Problem: for AlNi (CsCl type), which shear strain between [110] and [001] brings the mean nearest-neighbour distance to 2.4421 Å within 0.0030 Å? Each trial is an r2SCAN calculation in the unnamed plane-wave code. Only the settings 0, +1.5, +3 and +4.5 % can be used for runs.

Start at +1.5 %: the result is 2.4615 Å.

This is too high, and one run cannot show which way to go, so a second run is made at +3 %. It gives 2.4440 Å. This matches 2.4421 Å within the tolerance, which ends the search.